**Setting the electron affinity of MgTa2O6 (P4_2/mnm) by means of thickness of a film with (001) faces**

The target is an electron affinity of 4.807 eV for MgTa2O6 (P4_2/mnm), with a tolerance of 0.050 eV. The setting varied is the thickness of a film with (001) faces. Each run uses PBE in SIESTA. These calculations start from structures relaxed with PBEsol. Calculations are available only at 4.6, 9.2, 13.8 and 18.4 Å.

A first calculation at 18.4 Å yields 4.603 eV. The first run used an extreme setting. Its value was too low. Only settings on one side remain. The next run uses 13.8 Å. It gives 4.612 eV.

The change was in the right direction but too small. So the search moves on to 9.2 Å. The value there is 4.798 eV. This is within the tolerance. The search ends here.